### Finding the strain along [11-20] under uniaxial stress that gives BN (wurtzite) a chosen volume per atom

The question is: what strain along [11-20] under uniaxial stress brings the volume per atom of BN (wurtzite) to 5.98 Å³, to within 0.01 Å³? The calculations use MACE-MPA-0 in MACE. Only the following settings can be used in a run: -1.5, 0, +1.5 and +3 %.

Run 1 is at 0 % and gives 5.85 Å³. The next run uses +1.5 % and gives 5.91 Å³. This choice follows from two facts: the value so far is too low, and stretching a crystal usually gives it more volume.

The linear estimate from the last two runs is about +3.2 %. At +3 %, the nearest available setting, the result is 5.97 Å³. This is within the tolerance, so the search ends.